To find which of 14 crystals that contain magnesium has a band gap of 2.82 eV within 0.20 eV, candidates are calculated one at a time with LAK in VASP 6.6.1.

Earlier calculations provide the mean nearest-neighbour distance for all candidates, shown in the table.

| candidate | structure | mean nearest-neighbour distance (Å) |
|---|---|---|
| Mg2TiGeO6 | R3 | 1.9176 |
| MgZnTeSe | Pmm2 | 2.5977 |
| MgAg | CsCl type | 2.9149 |
| MgCd2TeO6 | Fm-3m | 2.0809 |
| Cs2MgCdBr6 | P-3m1 | 2.9393 |
| MgZnTe2 | P3m1 | 2.7326 |
| LiMg | WC type | 3.1022 |
| MgSn2O5 | Cmcm | 2.0151 |
| MgTe | rock salt | 3.0032 |
| MgSnO3 | cubic perovskite | 2.1640 |
| Mg5Te3Se2 | I-4m2 | 2.6962 |
| MgH2 | rutile | 1.9368 |
| Mg3CdO4 | Pm-3m | 2.2106 |
| Mg3ZnO4 | Pm-3m | 2.1185 |

The choice is guided by a trend seen in earlier results for crystals that contain magnesium: those with a larger mean nearest-neighbour distance mostly show a smaller band gap.

First, MgAg is calculated. Its band gap is 0.00 eV. To bring the value up, a crystal with a smaller mean nearest-neighbour distance is chosen: MgCd2TeO6, at 2.0809 Å. It gives 0.72 eV. The value falls short of the target. Next is Mg2TiGeO6, which has a smaller mean nearest-neighbour distance (1.9176 Å), and it gives 3.77 eV. By a linear estimate from the last two results, the target lies near a mean nearest-neighbour distance of 1.9685 Å. The closest remaining candidate is MgH2 (1.9368 Å), which gives 4.68 eV. This step, to MgH2, went against the rule of thumb and away from the target. The mean nearest-neighbour distance is therefore not everything, and the search continues. Since the value is too high, the search turns to a larger mean nearest-neighbour distance, choosing MgSn2O5 (2.0151 Å). It gives 2.80 eV. That matches the target of 2.82 eV, and the search stops with this crystal.